The aim is to find the biaxial strain in the (001) plane at which the mean nearest-neighbour distance of V2W2CN3 (Pmm2) reaches 2.114 Å, within 0.001 Å. Calculations with PBEsol in VASP 6.6.1 answer this. The available runs cover the settings -1, 0, +1 and +2 %. No other setting can be run.

At 0 %, the result is 2.107 Å.
The value obtained so far was too low. It is known that stretching a crystal usually moves its atoms apart. The next run therefore used +2 %, on the side this points to. It gave 2.120 Å.
Following a straight line through the two latest results, the target should lie near +1.1 %. The run is made at +1 % and yields 2.114 Å.
With this result, the target of 2.114 Å is met within the tolerance. The search is complete.

The runs described above are summarised below in chronological order.

```
strain (%)  mean nearest-neighbour distance (Å)
0                                         2.107
2                                         2.120
1                                         2.114
```